## Looking among selenium-doped crystals for one with a given substitution energy

The search covers 15 selenium-doped crystals, looking for a substitution energy of 0.886 eV within 0.200 eV, and each candidate is calculated individually with PBE in Quantum ESPRESSO 7.5. From earlier calculations, the distance to the site's neighbours of each candidate is already known:

| candidate | crystal structure | defect | mean distance to neighbours (Å) |
|---|---|---|---|
| Si5GeN8 | Pm | Se-doped, cell of 28 atoms | 2.222 |
| Sc5AlN6 | C2/m | Se-doped, cell of 24 atoms | 2.463 |
| GaInN2 | R3m | Se-doped, cell of 28 atoms | 2.497 |
| Ir2P | antifluorite | Se-doped, cell of 24 atoms | 2.484 |
| RbI | rock salt | Se-doped, cell of 32 atoms | 3.660 |
| Ti2NbCN2 | P3m1 | Se-doped, cell of 24 atoms | 2.461 |
| Cd3HgTe4 | R3m | Se-doped, cell of 32 atoms | 2.737 |
| Zn3Sn2PbP6 | P-4m2 | Se-doped, cell of 24 atoms | 2.650 |
| PdS | P4_2/m | Se-doped, cell of 32 atoms | 2.451 |
| In6AsP5 | P3m1 | Se-doped, cell of 36 atoms | 2.771 |
| ZrGeTe | P4/nmm | Se-doped, cell of 24 atoms | 3.232 |
| Al4P3N | P-43m | Se-doped, cell of 32 atoms | 2.500 |
| YIn3N4 | Pm-3m | Se-doped, cell of 32 atoms | 2.643 |
| Ga4P3N | P-43m | Se-doped, cell of 32 atoms | 2.604 |
| Nb2WCN2 | P3m1 | Se-doped, cell of 24 atoms | 2.396 |

In earlier results for selenium-doped crystals, those with a larger distance to the site's neighbours have mostly had a lower substitution energy, and this guides the choice here. For the first candidate, Se-doped In6AsP5, the calculated substitution energy is 0.080 eV. The value falls short, so the next choice is Se-doped YIn3N4, whose distance to the site's neighbours of 2.643 Å is smaller. Its result is 1.001 eV. The result for Se-doped YIn3N4 is 1.001 eV, close enough to 0.886 eV, so the search stops there after two runs.